Which biaxial strain in the (111) plane brings the mean nearest-neighbour distance of CdF2 (fluorite) to 2.35 Å, give or take 0.01 Å? The calculations below, done with PBE+D3 in CP2K, settle it. Runs were only possible at 0, +0.8, +1.6 and +2.4 %, so the answer is limited to those points.

Starting at 0 %, the result is 2.37 Å. With the first run at the end of the range already too high, the search could only move one way. Running +0.8 % gave 2.35 Å. With that, the target is met within tolerance and no further runs are needed.